# Pressure as a means to set the maximum atomic spin moment of MnFe2Ni9 (Cmmm)

The aim here is to find the pressure that gives MnFe2Ni9 (Cmmm) a maximum atomic spin moment of 3.167 μB, within 0.004 μB. All runs use PBEsol, in VASP. Values can be obtained at 0, 3, 6 and 9 GPa, but not in between.

The first setting is 0 GPa. It gives 3.227 μB.

Too high a result at the end of the range leaves only one direction open. The first run gave such a result. The next run therefore uses 3 GPa. It yields 3.197 μB.

A straight line through the last two points crosses the target at about 6.0 GPa. The run at 6 GPa, the nearest setting, gives 3.169 μB.

This is within the tolerance. The search ends here.